**Setting the mean nearest-neighbour distance of ZrHfNbN3 (Imm2) by means of strain along [100] under uniaxial stress**

Runs with PBE in CP2K are used to find the strain along [100] under uniaxial stress at which ZrHfNbN3 (Imm2) reaches a mean nearest-neighbour distance of 2.2311 Å. A deviation of up to 0.0006 Å is accepted. Calculations are available only at -2, -1, 0, +1 and +2 %.

Run 1 is at −1 % and gives 2.2248 Å. A result that is too low calls for a change of setting. The change is chosen because stretching a crystal usually moves its atoms apart. +1 % is taken next. It yields 2.2312 Å.

This value is close enough to the target. The search is complete. An exact value of 2.2311 Å corresponds to about +0.97 %, by interpolation between the runs.